## Searching crystals of space group Pn-3m for a crystal with the wanted elastic constant C12

The question is which of 10 crystals of space group Pn-3m has an elastic constant C12 of 47.4 GPa, within 3.0 GPa. I calculate the elastic constant C12 with PBEsol in VASP 6.6.1, one candidate at a time. The table below lists the mean nearest-neighbour distance of each candidate from earlier calculations.

\begin{tabular}{lr}
\hline
candidate & mean nearest-neighbour distance (Å) \\
\hline
Cu2Se & 2.229 \\
Na2Se & 2.698 \\
Cd3Sb2 & 2.903 \\
Ag2S & 2.306 \\
Ag2O & 2.037 \\
Na2O & 2.168 \\
Au2S & 2.267 \\
Au2O & 2.029 \\
Cu2S & 2.111 \\
Cu2O & 1.833 \\
\hline
\end{tabular}

The choice follows a trend from earlier results for crystals of space group Pn-3m: a larger mean nearest-neighbour distance mostly comes with a lower elastic constant C12. I start with Cu2Se, which gives 59.5 GPa. Too high, so I move to a larger mean nearest-neighbour distance. Ag2S has 2.306 Å and comes out at 54.0 GPa. Since the result lies above the target, I pick Na2Se, whose mean nearest-neighbour distance is larger at 2.698 Å. It gives 15.0 GPa. The search stops here. Going by the results and the rule that guides the search, the crystal we want has a mean nearest-neighbour distance from 2.306 Å to 2.698 Å. No remaining candidate falls there, and the nearest value I find is 54.0 GPa, for Ag2S.